**Which biaxial strain in the (0001) plane gives Bi8Te9 (R-3m) the wanted volume per atom?**

The aim is a volume per atom of 35.3 Å³ for Bi8Te9 (R-3m), within 0.1 Å³, by changing the biaxial strain in the (0001) plane. Each setting was calculated with r2SCAN+D3(BJ), using the unnamed code. One thing to be aware of is that the setting cannot be varied freely. Runs are possible at -2, -1, 0, +1 and +2 % and at no other values.

Starting at +2 %, the value is 35.5 Å³. The current result is too high, and stretching a crystal usually gives it more volume. Putting those two together, the next setting to try was 0 %. It gave 35.0 Å³. The last two points, joined by a straight line, hit the target at about +1.2 %. The nearest setting to that is +1 %, which comes out at 35.2 Å³. This result is within the tolerance, which ends the search.